### Memo: which of the crystals of two elements meets the wanted mean nearest-neighbour distance

I want to find which of the 12 crystals of two elements reaches a mean nearest-neighbour distance of 2.711 Å, within 0.040 Å. To answer this I calculate one candidate at a time with PET-OMat-S in UPET 0.3.1. I start from the mean atomic mass, which is available for all candidates:

| candidate | structure | mean atomic mass (u) |
|---|---|---|
| TaMo | Cmmm | 138.45 |
| PbO2 | Pnnm | 79.73 |
| InSb | P4/mmm | 118.29 |
| WMo6 | C2/m | 108.51 |
| Ge7C | Cm | 65.05 |
| Ni3Au | Pmmm | 93.26 |
| NbC | P6_3/mmc | 52.46 |
| MgF2 | rutile | 20.77 |
| Au2B3 | P6_3/mmc | 85.27 |
| AlIn2 | I4/mmm | 85.54 |
| Fe3Ge2 | P-6m2 | 62.56 |
| Ni2Pd | P-3m1 | 74.60 |

Among crystals of two elements, a higher mean atomic mass has mostly gone with a larger mean nearest-neighbour distance in earlier results, so I chose the next candidate on that basis. First run: Ge7C, giving 2.251 Å. That is too low, so the next candidate should have a higher mean atomic mass. I chose WMo6, whose mean atomic mass is 108.51 u. It gives 2.737 Å. That matches the target of 2.711 Å, and the search ends after two runs.